At what biaxial strain in the (010) plane does K2WSnF12 (Cmmm) reach a mean nearest-neighbour distance of 1.9612 Å, within 0.0006 Å? To find out, I run calculations with LDA in GPAW. The setup allows runs at -3.6, -2.4, -1.2 and 0 %, with no settings in between or beyond these.

The run at -1.2 % comes out at 1.9588 Å.

So far the result is too low. It is known that stretching a crystal usually moves its atoms apart. That points to 0 % as the next setting, and it gives 1.9615 Å. This lies within the tolerance of the target, so the search ends here.